## Finding the pressure at which P3N5 (Imm2) reaches a given lattice parameter c

This search looked for the pressure that brought the lattice parameter c of P3N5 (Imm2) to 4.51 Å, with a tolerance of 0.01 Å, using PET-OMat-S in UPET. Only the settings 0, 4, 8 and 16 GPa were available for the runs.

At 16 GPa, the first run gave 4.24 Å.

Because pressure usually shortens the lattice parameters, a result that was too low indicated which side to search next. The workflow ran 4 GPa and obtained 4.42 Å.

A straight line through the last two runs reached the target at about −2.0 GPa. The nearest setting available was 0 GPa, which gave 4.51 Å.

The result lay close enough to the target of 4.51 Å, so the search stopped here.